The target is a maximum atomic spin moment of 2.05 μB for NbMnP2 (P-3m1), with a tolerance of 0.01 μB. The pressure is varied between runs, each calculated with PBE in GPAW. At settings other than 0, 1.5, 3 and 4.5 GPa, no runs could be done.

The calculation at 1.5 GPa serves as a starting point and gives 2.00 μB. This value is too low. Since a single run does not indicate in which direction to proceed, a second run is made at 3 GPa. It gives 1.96 μB. By a linear estimate based on the last two runs, the target lies at about −0.4 GPa. The next run is therefore at 0 GPa, with the result 2.06 μB. Since this value satisfies the tolerance, the search terminates after three runs.